The question is which of 15 films with (001) faces has an electron affinity of 1.357 eV within 0.200 eV. To answer it, we calculate the electron affinity with rSCAN in VASP, taking the candidates one by one. The starting point for these calculations was a set of structures already relaxed with PBEsol. From earlier calculations we already know the band gap of each candidate, as listed in the following table.

```
candidate        crystal structure                     film  band gap (eV)
NaSi2(001)                  P4_132                    6.4 Å            0.3
TiO2(001)                     Pnma                   18.1 Å            3.0
GeO2(001)                   rutile                    7.2 Å            1.1
SnF2(001)                 P4_12_12                   12.4 Å            3.8
RbAg2Br3(001)                    –  10 Å, Ag at the surface            1.9
CaO(001)                         –  14 Å, Ca at the surface            3.4
Ca2MgO3(001)                     –  14 Å, Mg at the surface            3.5
RbBr(001)                        –  10 Å, Rb at the surface            4.9
RbK2Br3(001)                     –   10 Å, K at the surface            4.9
LiF(001)                 rock salt                   16.0 Å            7.7
TiSiO4(001)                   P2_1                    4.8 Å            1.2
Cs2RbBr3(001)                    –  10 Å, Cs at the surface            4.9
SnTe(001)                rock salt                   15.7 Å            0.3
SiGe(001)                     Pmma         22.2 Å, H-capped            0.9
Sc2SnSe2O3(001)                  –  10 Å, Se at the surface            0.2
```

Since earlier results for films with (001) faces mostly pair a larger band gap with a smaller electron affinity, we can use the band gap to steer the search among these candidates.

We start with LiF(001), whose electron affinity comes out as 0.445 eV.

Since the value is too low, the search turns to a smaller band gap, choosing RbBr(001) (4.9 eV). It gives 1.229 eV.

The result lies close enough to the target of 1.357 eV, and this crystal is therefore the one sought.